**Finding the biaxial strain in the (110) plane that gives CsCl (CsCl type) a chosen minimum direct gap**

The question is which biaxial strain in the (110) plane brings the minimum direct gap of CsCl (CsCl type) to 4.95 eV, within 0.01 eV. Runs with PBE in VASP are used to find it. Runs could be carried out at -0.75, 0, +0.75 and +1.5 % and at no other setting.

The initial setting is +1.5 %. It gives 4.90 eV. The first run was made at an extreme setting. Its result was too low. This left only the settings on one side as candidates. The next choice was +0.75 %, which gave 4.95 eV. The run at +0.75 % gives 4.95 eV, which meets the target. In total, two runs were needed.